The task is to find, among 11 crystals of the NiAs type, one with a volume per atom of 30.923 Å³, give or take 0.700 Å³. Each candidate is calculated in turn with LDA in VASP. Each candidate comes with a known mean atomic mass:

```
candidate  mean atomic mass (u)
BeSe                         44
NiGe                         66
RuSi                         65
NbN                          53
LaI                         133
GeSb                         97
PdSb                        114
NiTe                         93
CoSe                         69
AlI                          77
ZrTe                        109
```

Past calculations on crystals of the NiAs type point to a trend. A higher mean atomic mass mostly comes with a larger volume per atom. This guides the choice of candidates.

Starting with RuSi, we get 13.837 Å³. That is too low, so the next candidate should have a higher mean atomic mass. The choice is LaI, whose mean atomic mass is 133 u. It gives 30.563 Å³. It lies within the tolerance, so this is the crystal that was sought. The search took two runs.